The biaxial strain in the (001) plane at which GaSb (zinc blende) reaches a target maximum zone-centre phonon frequency without LO shift

We sought the biaxial strain in the (001) plane at which the maximum zone-centre phonon frequency without LO shift of GaSb (zinc blende) reaches 218 cm⁻¹, within 1 cm⁻¹, using optB86b-vdW calculations in VASP. The calculations are limited to -2, -1, 0, +1 and +2 %.

The starting point was 0 %, which gave 215 cm⁻¹. The value was too low, but one run cannot show the direction. We therefore ran a second calculation at −2 % and obtained 221 cm⁻¹.

The last two runs define a straight line that meets the target at roughly −1.0 %. The nearest setting we could use was −1 %, and it gave 218 cm⁻¹. This meets the tolerance. In total, the search required three runs.